I am searching 13 crystals that contain zinc for a band gap of 2.62 eV, within 0.10 eV, calculating one candidate at a time with LAK in VASP. The crystal structures had been relaxed with PBE before these calculations. Known beforehand for all candidates: the mean atomic mass, as follows.

| candidate | mean atomic mass (u) |
|---|---|
| MgZn3O4 (Cc) | 35.6 |
| Mg9Zn2CdO12 (C2/m) | 27.2 |
| Mg3ZnO4 (P-43m) | 25.3 |
| MgZn2Se3 (P3m1) | 65.3 |
| ZnCdO2 (P3m1) | 52.4 |
| Zn2P2O7 (C2/m) | 27.7 |
| Mg2Zn3Cd2O7 (R3m) | 41.5 |
| MgZn2O3 (Cm) | 33.8 |
| Mg3ZnS4 (Pm-3m) | 33.3 |
| V2Zn2O7 (C2/m) | 31.3 |
| ZnSiSb2 (P3m1) | 84.2 |
| Ca2ZnPt (Amm2) | 85.2 |
| ZnHg5Se5S (Pm) | 124.6 |

Earlier results for crystals that contain zinc show that those with a higher mean atomic mass mostly have a smaller band gap. I use this to choose the next candidate.

For MgZn3O4, the first candidate, the result is 1.96 eV. Too low. I moved to Mg3ZnO4, whose mean atomic mass is lower (25.3 u), and got 3.41 eV. The last two results point, along a straight line, to a mean atomic mass near 30.9 u. I ran V2Zn2O7, whose mean atomic mass is 31.3 u, and got 2.64 eV. That matches 2.62 eV within tolerance, so I have my crystal.